At which share of Se replaced by S does Mg3ZnSe4 (Cm) have a mean nearest-neighbour distance of 2.426 Å, within 0.006 Å? We answer this question with PET-OMAD-S calculations in UPET. We can only run the calculations at 0, 25, 50, 75 and 100 %.

We start at 100 % and obtain 2.384 Å. I start at one end of the range, and the result falls short. This leaves settings on one side only. With 75 %, the value becomes 2.399 Å. The last two runs suggest, by a straight line, that the target lies at about 30 %. We therefore run at 25 %, the closest available choice, and get 2.457 Å. A straight line through the last two runs reaches the target at about 52 %. The nearest available setting is 50 %, which gives 2.425 Å. The result falls within the tolerance, so no further run is needed.